Among 10 sheets that contain tellurium, we look for an electron affinity of 3.842 eV, within 0.030 eV, by computing one candidate at a time with r2SCAN in VASP. We relax all crystal structures with rev-vdW-DF2 before these calculations.

The table below gives the band gap of every candidate from earlier calculations.

| candidate | form | band gap (eV) |
|---|---|---|
| WMoTe4 | 3 layers | 0.992 |
| GeSb2Te4 | 2 layers | 0.395 |
| PbSb2Te4 | 2 layers | 0.532 |
| WTe2 | single layer | 1.209 |
| CrGeTe3 | 2 layers | 0.616 |
| SnSb2Te4 | 2 layers | 0.458 |
| CrSiTe3 | 2 layers | 0.725 |
| GeBi2Te4 | 2 layers | 0.849 |
| GeSnSb4Te8 | single layer | 0.692 |
| MoTe2 | turned 180°, Te over Mo | 1.079 |

The choice of candidates follows a trend seen in earlier results for sheets that contain tellurium. In these, a larger band gap usually comes with a smaller electron affinity. The search begins with GeSnSb4Te8, which yields 4.125 eV. This is too high, so we turn to a crystal with a larger band gap: WMoTe4, with a band gap of 0.992 eV, gives 3.846 eV. The value matches the target of 3.842 eV within the tolerance, so this crystal ends the search after two runs.